## Search over share of S replaced by Se for a target mean nearest-neighbour distance in Li2GeS3 (Cc)

At which share of S replaced by Se does the mean nearest-neighbour distance of Li2GeS3 (Cc) come to 2.26 Å, within 0.01 Å? PET-MAD-S 1.6 calculations in UPET 0.3.1 were used to find out. No runs could be made outside the settings 0, 33.3, 66.7, 83.3 and 100 %.

The first run, at 100 %, gave 2.40 Å. The search started from an end setting, where the value was found to be too high. This left settings on one side only. 66.7 % followed and yielded 2.37 Å. The step had not gone far enough. Going on to 33.3 % gave 2.29 Å. The result moved toward the target without reaching it. The search continued to 0 %, which gave 2.26 Å. The result met the target of 2.26 Å within the tolerance, so no further runs were made.